Among 10 point defects in crystals that contain silicon, we look for one whose substitution energy is 3.293 eV, to within 0.200 eV. Each candidate is calculated separately with SevenNet-l3i5, using SevenNet.

The following table gives the change in volume per atom for each candidate, as obtained in earlier calculations.

| candidate | crystal structure | defect | change in volume (%) |
|---|---|---|---|
| SiC | wurtzite | In-doped, cell of 36 atoms | 2.762 |
| NiRuSi | Pm | Mn-doped, cell of 24 atoms | 0.570 |
| TiPt3Si4 | Pm | As-doped, cell of 32 atoms | 0.832 |
| TiTaSi4 | F222 | Ga-doped, cell of 36 atoms | 0.539 |
| ZrSiS | Cmme | O-doped, +1.6% biaxial strain in the (110) plane, cell of 24 atoms | -1.617 |
| Si5GeC6 | P3m1 | N-doped, cell of 48 atoms | -0.207 |
| SiGeSn2 | P3m1 | As-doped, cell of 32 atoms | 0.625 |
| Si3Ge3N8 | P31c | Al-doped, cell of 28 atoms | 0.529 |
| Si4GeSnN8 | Pm | C-doped, cell of 28 atoms | 1.651 |
| ScCuSi | P-62m | Ti-doped, cell of 27 atoms | -1.315 |

To choose among the candidates, we use a trend seen in earlier results for point defects in crystals that contain silicon: those with a larger change in volume per atom mostly show a higher substitution energy.

For As-doped TiPt3Si4, the first crystal we calculate, the substitution energy is 0.095 eV.

This is too low, so we turn to a crystal with a larger change in volume per atom: In-doped SiC, whose change in volume per atom is 2.762 %. It gives 3.205 eV.

This is close enough to the target, so we have found the crystal in question.